**Searching among crystals that contain aluminium for a crystal with a chosen band gap**

This search looks among 13 crystals that contain aluminium for a band gap of 5.9 eV within 0.3 eV. Each candidate is calculated in turn with HSE06@PBE in GPAW. As input, the calculations used structures previously relaxed with PBEsol. Each candidate comes with a known mean atomic mass, listed here.

| candidate | structure | mean atomic mass (u) |
|---|---|---|
| NbAlO4 | Cmc2_1 | 31 |
| CaLaAlO4 | I4mm | 39 |
| AlPO4 | I-4 | 20 |
| AlGa2InP2N2 | Pm | 46 |
| KNa2AlF6 | Fm-3m | 23 |
| TaAlO4 | I4_1/amd | 45 |
| AlAsO4 | P3_221 | 28 |
| Al2GaBP4 | Cm | 32 |
| Al5BiP4 | I-4 | 47 |
| BaAl2B2O7 | R32 | 27 |
| Al3P2N | Imm2 | 26 |
| Al2GaP3 | Cc | 36 |
| GaAlN2 | Cm | 31 |

For crystals that contain aluminium, earlier results indicate that band gap mostly falls where mean atomic mass is higher. The search uses this to pick candidates.

For the first candidate, AlPO4, the band gap comes out at 7.6 eV. Too high. Next is BaAl2B2O7, whose mean atomic mass of 27 u is higher, with a result of 6.4 eV. Since the result is too high, AlAsO4 is chosen next for its higher mean atomic mass of 28 u, and it gives 6.0 eV. Here the result is within the tolerance around the target 5.9 eV, so this is the crystal sought.